Setting the density of ScN (rock salt) by adjusting the pressure

Problem: find the pressure for which the density of ScN (rock salt) is 4.397 g/cm³, within 0.020 g/cm³. Method: calculations with PET-OMAD-S, carried out in UPET. We are restricted to runs at 0, 5, 10, 15 and 20 GPa.

Starting at 5 GPa, we obtain 4.509 g/cm³.

It is known that pressure raises the density. Since the value so far is too high, this points the search toward 0 GPa, and that setting gives 4.396 g/cm³.

That result is close enough to 4.397 g/cm³, and the search stops after two runs.

If we interpolate between the runs, exactly 4.397 g/cm³ corresponds to about 0.04 GPa.